Picking out one of the crystals that contain germanium by its formation energy

The task is to pick, from 10 crystals that contain germanium, one with a formation energy of 0.1748 eV/atom, allowing 0.0300 eV/atom either way. The formation energy of each candidate is calculated with PBEsol in GPAW, one at a time.

Earlier calculations already give the volume per atom of each candidate, as listed in the following table.

\begin{tabular}{lr}
\hline
candidate & volume per atom (Å³) \\
\hline
GeSnPb (Imm2) & 32.43 \\
YTaSiGe (Pc) & 17.98 \\
ZnCu2GeTe4 (I-42m) & 26.55 \\
Ge3SeS2 (I4/mmm) & 19.81 \\
Ge3Pb (Cm) & 26.81 \\
Ge4As2IBr (Cm) & 23.76 \\
NiIrSiGe (P4mm) & 13.24 \\
IrRu3Ge4 (R3) & 14.27 \\
SiGeSnN4 (Pm) & 12.95 \\
ScInSiGeO7 (P1) & 12.24 \\
\hline
\end{tabular}

To choose among the candidates, we relied on a trend seen in earlier results for crystals that contain germanium: a larger volume per atom mostly goes with a higher formation energy.

1. First we calculate NiIrSiGe, which gives -0.3861 eV/atom.
2. This is too low, so we next take a crystal with a larger volume per atom: YTaSiGe, whose volume per atom is 17.98 Å³. It gives -0.5419 eV/atom.
3. The result for YTaSiGe moved away from the target, against the rule of thumb. So the volume per atom is not all that counts, and we continue the search. Since we are below the target, we look for a larger volume per atom. For ZnCu2GeTe4 it is 26.55 Å³, and the result is -0.1479 eV/atom.
4. That is too low. The next candidate should have a larger volume per atom, so we choose GeSnPb, with 32.43 Å³, and obtain 0.1696 eV/atom.

This is the crystal we were looking for, so the search ends here after four runs.